Among 13 aluminium vacancies, the task is to find a crystal whose defect formation energy is 12.245 eV to within 0.500 eV. The defect formation energy is calculated with PBEsol, in VASP, candidate by candidate.

For each candidate, the outward shift of the neighbours from earlier calculations is as follows.

```
candidate   crystal structure                                                                                       defect  mean outward shift of neighbours (Å)
Al2Ga2SiO8               C2/m                                                                 Al vacancy, cell of 25 atoms                                 0.158
Al2AsP                    R3m  Al vacancy (next to 3 As and 1 P), +1% biaxial strain in the (0001) plane, cell of 63 atoms                                -0.187
AlPt                    P2_13                                                                 Al vacancy, cell of 31 atoms                                 0.003
Al4Cu                    Immm                                        Al vacancy (next to 11 Al and 1 Cu), cell of 34 atoms                                -0.060
Al2SnPbO6                  R3                                                   Al vacancy (site 2 of 2), cell of 39 atoms                                 0.196
Al2B3N5                    Cm                                                   Al vacancy (site 2 of 2), cell of 29 atoms                                 0.041
Y2ScAlO6                  R-3                                                                 Al vacancy, cell of 39 atoms                                 0.155
Zr4Al2CO                P-3m1                                                                 Al vacancy, cell of 31 atoms                                -0.006
AlBN2                      Pm                                                                 Al vacancy, cell of 31 atoms                                -0.114
Al5CuMo2               P4/mmm                                   Al vacancy (next to 6 Al, 2 Cu and 4 Mo), cell of 31 atoms                                -0.054
Hf4Al6AgAu               C2/m                                         Al vacancy (next to 2 Ag and 4 Al), cell of 35 atoms                                -0.129
Al3Ru2                 I4/mmm                                         Al vacancy (next to 9 Al and 5 Ru), cell of 24 atoms                                -0.035
Al                   P6_3/mmc                                                   Al vacancy (site 2 of 2), cell of 47 atoms                                -0.050
```

The choice is guided by earlier results for aluminium vacancies: where the outward shift of the neighbours is larger, the defect formation energy is mostly higher too.

A first calculation, for the Al vacancy in Al2AsP, gives 4.310 eV.

As the value is below the target, the Al vacancy in Al2B3N5 is chosen next for its larger outward shift of the neighbours of 0.041 Å. It yields 6.857 eV.

Below target. Next is the Al vacancy in Al2Ga2SiO8, whose outward shift of the neighbours is larger, at 0.158 Å. It returns 12.629 eV.

Close enough to 12.245 eV, so this crystal is the one looked for.